The density of TiN (rock salt) should come to 13.8 g/cm³, within 0.4 g/cm³. Runs with PBEsol in VASP search for the share of Ti replaced by Hf that gives it. We can run at 0, 25, 50, 75 and 100 % only.

At 75 %, the first run gives 12.2 g/cm³.

That is too low, and one run does not show which way to go, so a second run follows at 50 %: 10.1 g/cm³.

A straight line through the two latest runs hits the target at about 94 %. At 100 %, the nearest available setting, the result is 14.1 g/cm³.

That is close enough to the target of 13.8 g/cm³, and the search stops after three runs.